# The mean nearest-neighbour distance as a search criterion across crystals that contain oxygen

We search 12 crystals that contain oxygen for a mean nearest-neighbour distance of 1.1840 Å. The tolerance is 0.0400 Å. Candidates are calculated one after the other with PBE+D4 in VASP. For each candidate, the known mean atomic mass is given below.

<table>
<tr><th>candidate</th><th>structure</th><th>mean atomic mass (u)</th></tr>
<tr><td>ZnH2O2</td><td>P-3m1</td><td>19.88</td></tr>
<tr><td>LiAlO2</td><td>R-3m</td><td>16.48</td></tr>
<tr><td>LiHO</td><td>P4/nmm</td><td>7.98</td></tr>
<tr><td>NaSr3BiO6</td><td>R-3c</td><td>53.71</td></tr>
<tr><td>Sr2AlSbO6</td><td>Fm-3m</td><td>42.00</td></tr>
<tr><td>AgAuO</td><td>Cmme</td><td>106.95</td></tr>
<tr><td>InAuO</td><td>Cmme</td><td>109.26</td></tr>
<tr><td>AlGaIn2O6</td><td>P-6m2</td><td>42.23</td></tr>
<tr><td>MgH2O2</td><td>P-3m1</td><td>11.66</td></tr>
<tr><td>Li2MgO2</td><td>P-3m1</td><td>14.04</td></tr>
<tr><td>Cu2O</td><td>Pn-3m</td><td>47.70</td></tr>
<tr><td>LaAl2BiO6</td><td>R32</td><td>49.78</td></tr>
</table>

For crystals that contain oxygen, mean atomic mass and mean nearest-neighbour distance mostly rise together in earlier results. A higher mean atomic mass therefore suggests a larger mean nearest-neighbour distance.

We start with AgAuO. It gives 2.0528 Å. Too high, so a crystal with a lower mean atomic mass is tried: LiAlO2, at 16.48 u, which gives 1.9631 Å. Since the value is too high, we try MgH2O2. Its mean atomic mass of 11.66 u is lower. The result is 1.1965 Å. This crystal matches the target of 1.1840 Å. No further candidates are needed.